Target gap between filled and empty levels of YNbO4 (C2/c) by varying the share of O replaced by N

Using the unnamed code and PBEsol, we sought the share of O replaced by N at which the gap between filled and empty levels of YNbO4 (C2/c) comes to 3.670 eV, with a tolerance of 0.200 eV. No setting other than 0, 3.12, 6.25 and 12.5 % can be run.

At 3.12 %, the starting value is 0.534 eV.

That is too low, and one run does not show which way to go, so a second run follows at 0 %. It gives 3.573 eV.

The result is within tolerance, which ends the search after two runs.